To find the crystal among 16 crystals of three elements whose effective electron mass is 0.30 mₑ, within 0.02 mₑ, the candidates were calculated one by one with GPAW 26.7.0 at the GLLB-SC level. The crystal structures used here had already been relaxed with r2SCAN before these calculations were carried out. The minimum direct gap of each candidate is already known from earlier calculations and is listed in the table below.

```
candidate,structure,minimum direct gap (eV)
CdHgS2,R3m,0.907
Sn4Se3S5,R3m,1.518
HfSnO4,P4/nbm,5.529
GeClF,P4/nmm,4.751
LiBO2,P2_1/c,9.751
AgGaS2,I-42d,2.305
Zn3HgSe4,P3m1,0.851
Zn2CdTe3,C222_1,1.658
Zr3HfO8,P-4m2,7.311
Al2InN3,Cmc2_1,3.818
SnSiO4,I-4,6.721
SrGa2Se4,Cccm,3.269
NaInTe2,I4/mcm,1.677
Zn3SeS2,I-4m2,3.042
Sc2GaN3,I4/mmm,2.009
ScInO3,P3m1,4.293
```

For crystals of three elements, earlier results indicate that a larger minimum direct gap usually goes together with a larger effective electron mass. This helped in deciding which candidate to try.

1. I started with Zn2CdTe3, and its effective electron mass comes out as 0.09 mₑ.
2. Since the result is too low, I chose a crystal with a larger minimum direct gap next, namely Al2InN3 (3.818 eV), and it gives 0.29 mₑ.

As this falls within the allowed deviation from 0.30 mₑ, this crystal is the one that was sought, and the search stopped here.